At which pressure does the lattice parameter a of LiZnAuSn (F-43m) reach 6.355 Å, within 0.005 Å? We answer this with LDA calculations in SIESTA. We can only run the calculation at 0, 1.5, 3, 4.5 and 6 GPa. No other settings are available.

We start at 0 GPa. The result is 6.430 Å. The last run gives a value that is too high. The next setting follows from the fact that pressure usually shortens the lattice parameters. It is 3 GPa, and it gives 6.366 Å. The step helped, but too little. A run further on, at 4.5 GPa, gives 6.339 Å. The search ends without a match. The settings 3 GPa and 4.5 GPa are next to each other, and 6.355 Å lies between their results. Both miss the tolerance. 3 GPa comes closest, at 6.366 Å. Linear interpolation between the two gives about 3.6 GPa.